Task: among 11 crystals of space group R-3m, find one with a longitudinal speed of sound of 5.48 km/s, within 0.10 km/s. The longitudinal speed of sound is calculated one candidate at a time with MACE-MPA-0 in MACE.

Below, the volume per atom of each candidate, taken from earlier calculations.

```
candidate   volume per atom (Å³)
Y2AlGa2N5                  11.37
TaNb3C2N2                  11.15
Hg2SeS                     23.26
Tl2CdSe2O6                 17.92
LiAg7O4                    18.03
Y4Hf3SnO14                 13.20
Cs5AuSb2                   46.30
Zr2W3N5                    11.17
Zr3Hf4N7                   11.91
Ta2Al3Pt                   15.47
HfSn3Se4S4                 26.02
```

The choice rests on earlier results for crystals of space group R-3m. There, the longitudinal speed of sound is mostly lower where the volume per atom is larger.

TaNb3C2N2 comes first, with a longitudinal speed of sound of 7.18 km/s. To bring the value down, the next candidate has a larger volume per atom: Hg2SeS (23.26 Å³). It returns 3.03 km/s. A straight line through the last two results puts the target at a volume per atom of about 16.11 Å³. Closest among those left is Ta2Al3Pt (15.47 Å³), which gives 5.48 km/s. Done in three runs: this crystal is the one that was looked for.